### Matching a required transverse speed of sound within crystals that contain silicon

Goal: pick, from 14 crystals that contain silicon, a crystal with a transverse speed of sound of 4.63 km/s within 0.10 km/s. The transverse speed of sound comes from SevenNet-l3i5 runs in SevenNet 0.13.0, one candidate at a time. For each candidate, the mean nearest-neighbour distance is known from earlier calculations and appears in the following table.

```
candidate,mean nearest-neighbour distance (Å)
SiGe (wurtzite),2.42
TiNbSi3Ge (C2),2.58
Ti3Co3SiGe2 (P-6),2.43
PdPtSi (half-Heusler),2.48
Sc2SiGeO7 (Cm),1.76
NbSi2C3 (Imm2),1.93
NiPdPt2Si4 (Pm),2.40
Rh3Si2Se2 (R-3m),2.44
NaLaSi2O6 (P4/mmm),1.95
ZrHfSiC (R3m),2.43
Ta4Si7Ge (Imm2),2.66
SnSiO4 (Cmmm),1.85
Si2CO6 (C2),1.49
SiCO4 (F-43m),1.41
```

Among crystals that contain silicon, those with a larger mean nearest-neighbour distance mostly have a lower transverse speed of sound, according to earlier results. We use this to choose the next candidate.

Starting with NbSi2C3, we obtain 3.92 km/s. Too low. The next choice is Sc2SiGeO7, with a smaller mean nearest-neighbour distance of 1.76 Å, and it returns 4.01 km/s. The result falls short of the target. We move to a smaller mean nearest-neighbour distance and take Si2CO6 (1.49 Å), which yields 4.64 km/s. This crystal fits the target of 4.63 km/s, and the search stops here.